Aim: find the share of S replaced by Se at which Na2S3 (Cmc2_1) has a lattice parameter a of 6.8902 Å, within 0.0200 Å. The runs use vdW-DF-cx in VASP. The set-up allows 0, 16.7, 66.7, 83.3 and 100 % only, so any answer has to come from one of these.

A first calculation at 100 % comes out at 7.3618 Å. Value too high on the first run, at the limit of the range. With only one side left to try, 83.3 % is the obvious next step. It returns 7.2784 Å. The last two runs, joined by a straight line, point to roughly 6 %. Running at 0 %, the nearest available, gives 6.8902 Å. Inside the tolerance, so no further runs are needed. Three runs in all.